Goal: a density of 8.56 g/cm³ for Re2Mo2Se7S (P3m1), within 0.04 g/cm³, by choosing the pressure. Method: r2SCAN+D3(BJ), run in VASP. Runs are available only at 0, 2, 4 and 6 GPa.

At 0 GPa, the first run yields 7.97 g/cm³.

So far the value is too low. We know that pressure raises the density. The search therefore moves to 2 GPa. The result is 8.30 g/cm³.

The last two runs define a straight line. That line hits the target at roughly 3.6 GPa. The run at 4 GPa, the nearest setting, gives 8.55 g/cm³.

That result is close enough to the target of 8.56 g/cm³. The search stops here.